# Density of SiGe7Sn4 (P3m1) as a function of biaxial strain in the (0001) plane

This part of the data set records a search for the biaxial strain in the (0001) plane that brings the density of SiGe7Sn4 (P3m1) to 5.423 g/cm³, to within 0.010 g/cm³, using calculations with LDA in GPAW 26.7.0. Because runs are possible only at -1.6, -0.8, 0, +0.8 and +1.6 %, any setting outside this list lies beyond what the data set can address.

Starting at -1.6 %, the value obtained is 5.625 g/cm³. The result up to here was too high. Given that stretching a crystal usually lowers its density, the appropriate next setting was -0.8 %, and it gave 5.557 g/cm³. A straight line through the last two runs reaches the target at about +0.78 %. The nearest available setting is +0.8 %, and the run there gives 5.420 g/cm³. This is within the tolerance of the target, so the search ended here after three runs.